# Finding the strain along [100] under uniaxial stress that gives La2ZrTiO7 (Cmc2_1) the right minimum direct gap

To settle which strain along [100] under uniaxial stress yields a minimum direct gap of 3.229 eV for La2ZrTiO7 (Cmc2_1), within 0.020 eV, a series of PBEsol calculations was run in VASP. Runs are available at -2, -1, 0, +1 and +2 % and at no other settings.

The search begins at 0 %, where the result is 3.143 eV. Too low, then. With just one result there is no telling which way to turn, so the search tries -1 % next and obtains 3.243 eV. This is within the tolerance of the target value, so no further runs are needed. An interpolation between the runs puts the point of exactly 3.229 eV at roughly -0.86 %.